Searching crystals of four elements for a target bulk modulus

The task is to find which of 10 crystals of four elements has a bulk modulus of 16.02 GPa, within 3.00 GPa. We calculate the bulk modulus for one candidate at a time with SevenNet-l3i5 in SevenNet 0.13.0. For each candidate, the volume per atom is known from previous calculations:

| candidate | volume per atom (Å³) |
|---|---|
| Ni3PdSi3Ge (Pm) | 13.2 |
| La2LuAlO6 (R-3) | 12.9 |
| AlCo2Ag2P (P3m1) | 14.7 |
| La2TiPbO6 (R-3) | 15.5 |
| K4Ag2SbAs (Amm2) | 33.2 |
| BaSrZr2O6 (Fm-3m) | 15.1 |
| ScFeBi2O6 (R3) | 13.4 |
| YMg4NbO8 (I-4) | 14.7 |
| CoNiSbAs (P3m1) | 15.9 |
| NaLiAl2O4 (C2/m) | 9.1 |

The choice is guided by what earlier results show for crystals of four elements: where the volume per atom is larger, the bulk modulus is mostly lower.

1. The search begins with YMg4NbO8. Its bulk modulus is 80.76 GPa.
2. Since the result is too high, the next candidate should have a larger volume per atom. We take La2TiPbO6 (15.5 Å³) and get 86.87 GPa.
3. The result for La2TiPbO6 breaks the rule of thumb, a reminder that the volume per atom is not the only factor. The search continues. We are above the target. The next crystal, K4Ag2SbAs, has a larger volume per atom (33.2 Å³) and gives 16.32 GPa.

This is the one we were looking for, found after three runs.